## Finding the share of Co replaced by Ni that gives Hf3Co2Si3 (Cmcm) a chosen density of states near the Fermi level

The aim here is to find the share of Co replaced by Ni at which the density of states near the Fermi level of Hf3Co2Si3 (Cmcm) comes to 0.518 states/eV per atom, within 0.008 states/eV per atom. Each step is an optB88-vdW calculation run in SIESTA. Before these calculations, the structures were relaxed using r2SCAN, which is not the method used for the values here. Since calculations could be done at 0, 25, 50, 75 and 100 % only, the question must be answered among these values.

Starting at 75 %, we find 0.542 states/eV per atom.

We are above the target, but one result is not enough to fix the direction. A run at 100 % gives 0.500 states/eV per atom. No available setting meets the tolerance. The neighbouring settings 75 % and 100 % bracket 0.518 states/eV per atom, yet both miss it. 100 % comes closest, with 0.500 states/eV per atom, and linear interpolation puts the target at roughly 89 %.